### Screening crystals that contain gallium for a target band gap

Which of 9 crystals that contain gallium has a band gap of 3.43 eV, within 0.10 eV? The band gap is calculated for one candidate at a time with r2SCAN+rVV10 in the unnamed code. The calculations start from structures that had already been relaxed with r2SCAN. The candidates and their known mean atomic mass are as follows:

| candidate | structure | mean atomic mass (u) |
|---|---|---|
| AlGa4N5 | R3m | 37.59 |
| GaInAg2Se4 | I-4 | 89.52 |
| AlGaO3 | Cc | 28.94 |
| GaIn3P4 | Cm | 67.26 |
| Al2Ga3As5 | R3m | 63.77 |
| ScGa11Ge6O30 | P1 | 35.99 |
| GaIn3Se4 | Cmmm | 91.26 |
| GaFe3 | Cu3Au type | 59.31 |
| La2MnGaO6 | R-3 | 49.85 |

For crystals that contain gallium, earlier results suggest that the band gap is mostly smaller where the mean atomic mass is higher. The choice of candidates follows this trend.

1. Starting with GaInAg2Se4, the band gap comes out at 0.58 eV.
2. The result is below the target. The next candidate, La2MnGaO6, has a lower mean atomic mass of 49.85 u and gives 0.00 eV.
3. This step, to La2MnGaO6, went against the rule of thumb and away from the target. The mean atomic mass is therefore not everything, and the search continues. Since the value is too low, the search turns to a lower mean atomic mass, choosing AlGaO3 (28.94 u). It gives 3.98 eV.
4. A straight line through the last two results puts the target at a mean atomic mass of about 31.83 u. Among the crystals left, ScGa11Ge6O30 comes nearest, at 35.99 u, and gives 3.42 eV.

This crystal is the one that was looked for, so the search ends after four runs.